The target is a volume per atom of 9.81 Å³ for TiN (rock salt), within 0.03 Å³. The setting to vary is the biaxial strain in the (110) plane. Each run uses PBE in CP2K 2026.2. The available settings are -1.5, 0, +1.5 and +3 %. No others can be used.

We start at 0 %. The result is 9.58 Å³.
The value so far is too low. We know that stretching a crystal usually gives it more volume. The next setting is therefore +1.5 %. It gives 9.79 Å³.
The target of 9.81 Å³ is met within the tolerance. The search stops here.